The question is which of 11 crystals of three elements has a transverse speed of sound of 3.199 km/s, within 0.060 km/s. We calculate the transverse speed of sound with PET-OMat-S in UPET, one candidate at a time. Below are the values of mean nearest-neighbour distance for all candidates, as obtained in earlier calculations.

| candidate | structure | mean nearest-neighbour distance (Å) |
|---|---|---|
| FeCo2Ni | I-4m2 | 2.4952 |
| CaAuSb | P6_3mc | 2.9030 |
| Al3SbAs2 | I-4m2 | 2.5331 |
| Nb2Cr3Mo | R-3m | 2.6402 |
| WMoN2 | I4mm | 2.0874 |
| Rb3GaP2 | C2/c | 2.8170 |
| ScAlAs2 | P4/mmm | 2.7011 |
| YHfN2 | P4/mmm | 2.3452 |
| Nb4V2C3 | P-3m1 | 2.1382 |
| Ni2RuSi6 | P-3m1 | 2.3680 |
| NiCu2Ru | P4/mmm | 2.5437 |

Earlier results for crystals of three elements show that those with a larger mean nearest-neighbour distance mostly have a lower transverse speed of sound. We use this to guide the choice of candidates.

1. The first candidate is Ni2RuSi6, and its transverse speed of sound comes out as 2.482 km/s.
2. Too low. We therefore moved to a smaller mean nearest-neighbour distance and took WMoN2, with 2.0874 Å. It yields 3.193 km/s.

The result lies close enough to 3.199 km/s, which makes this crystal the one we wanted. The search ended after two runs.